Goal of this search: an in-plane stress of 1.54 GPa for CoNi3Si8 (Pmmm), with a tolerance of 0.30 GPa. The setting varied is biaxial strain in the (001) plane. Calculations use PET-OMat-S in UPET. The choice of settings is fixed. Calculations can be done at -1.5, -0.75, +0.75 and +1.5 %, and at no other values.

We start at −1.5 %. The result is −3.43 GPa. We know that more stretching needs more tensile stress. The current value is too low. This points to +0.75 % as the next setting. The result is 1.53 GPa. This is within the tolerance. The search ends.